Which of 10 crystals that contain ruthenium has a degree of spin polarisation near the Fermi level of 17.40 %, within 3.00 %? Candidates are calculated one by one, using PBEsol in VASP 6.6.1.

Earlier calculations give the following values of mean nearest-neighbour distance for the candidates.

\begin{tabular}{lr}
\hline
candidate & mean nearest-neighbour distance (Å) \\
\hline
AlNiRhRu (F-43m) & 2.54 \\
CoRu5Si2Ge (Amm2) & 2.33 \\
AgRu (Cmmm) & 2.66 \\
RuMo (CsCl type) & 2.66 \\
FeRuBi2O6 (Cm) & 2.02 \\
Sr2NbRuO6 (C2/m) & 2.10 \\
LaFe2RuO6 (R3) & 1.98 \\
AlCoNiRu (F-43m) & 2.49 \\
ZrRuSnPbO6 (Imm2) & 2.09 \\
BaRu2Sb2S (P4/mmm) & 2.61 \\
\hline
\end{tabular}

For crystals that contain ruthenium, previous results indicate that the degree of spin polarisation near the Fermi level is mostly lower where the mean nearest-neighbour distance is larger. The choice of the next candidate follows this trend.

The first candidate is AlNiRhRu, with a degree of spin polarisation near the Fermi level of 1.80 %. This is below the target, so a crystal with a smaller mean nearest-neighbour distance was chosen next: AlCoNiRu, whose mean nearest-neighbour distance is 2.49 Å. It gives 18.45 %. That matches the target of 17.40 %, so this is the crystal being looked for.